**Finding a target mean nearest-neighbour distance in crystals that contain boron**

This search covers 10 crystals that contain boron. The target is a mean nearest-neighbour distance of 1.9961 Å, within 0.0200 Å, and each candidate gets its own rev-vdW-DF2 run in VASP.

The table lists the known mean atomic mass of every candidate.

| candidate | mean atomic mass (u) |
|---|---|
| B5Sb3N8 (Pmm2) | 33 |
| BS (R-3m) | 21 |
| NaBS2 (Pmc2_1) | 24 |
| NbBO4 (Cmmm) | 28 |
| AlBAs2 (Cmm2) | 47 |
| B2SbN3 (P-3m1) | 31 |
| GaB3AsN3 (Cm) | 27 |
| Al2B3N5 (Fmm2) | 16 |
| BSe (R-3m) | 45 |
| Ga2InB3Sb6 (P3m1) | 85 |

Earlier results show a trend for crystals that contain boron. A higher mean atomic mass usually comes with a larger mean nearest-neighbour distance. We choose candidates with this in mind.

For B5Sb3N8, the first candidate, the mean nearest-neighbour distance is 1.5697 Å. That falls short. A higher mean atomic mass should help, so we take AlBAs2 with 47 u. It yields 2.0680 Å. From the last two results, a straight line gives about 45 u for the mean atomic mass. We take BSe (45 u) and get 1.8923 Å. Across three runs, the search did not reach its goal. The data and the guiding rule place the wanted mean atomic mass between 45 u and 47 u. There is no untried candidate in that interval. The nearest value was 2.0680 Å, for AlBAs2.